Exercise: which of 15 crystals that contain lithium has a band gap of 4.2 eV, within 0.1 eV? The band gap is calculated with PBEsol+U in SIESTA, one candidate at a time. The structures used here come from an earlier relaxation with PBEsol.

Each candidate comes with a known mean atomic mass, shown in the table.

| candidate | mean atomic mass (u) |
|---|---|
| Li2MnO2 (P-3m1) | 20 |
| NaLiCu2O2 (Immm) | 32 |
| Li8TiO6 (P6_3cm) | 13 |
| Li4ZrO4 (Cmcm) | 20 |
| NaLiLa2Sn4O12 (Pm) | 49 |
| Li8SnO6 (P6_3cm) | 18 |
| Li2MnF5 (C2/c) | 20 |
| Li4TiO4 (Cmcm) | 16 |
| NaLiLa2Ti4O12 (P1) | 35 |
| Li4GeO4 (Cmcm) | 18 |
| Li8GeO6 (P6_3cm) | 15 |
| NaLiLa2Hf4O12 (P1) | 61 |
| NaLi3Cu4O4 (Imm2) | 30 |
| LiMnPO4 (Pnma) | 22 |
| Li2Mn3CoO8 (R3m) | 26 |

What do earlier results tell us? For crystals that contain lithium, the band gap is mostly smaller when the mean atomic mass is higher. We pick candidates with this in mind.

1. Start with Li2Mn3CoO8. Its band gap is 0.5 eV.
2. The value is below the target. The next candidate should have a lower mean atomic mass. We take Li8TiO6, whose mean atomic mass is 13 u. The result is 4.3 eV.

This is the crystal sought. We found it after two runs.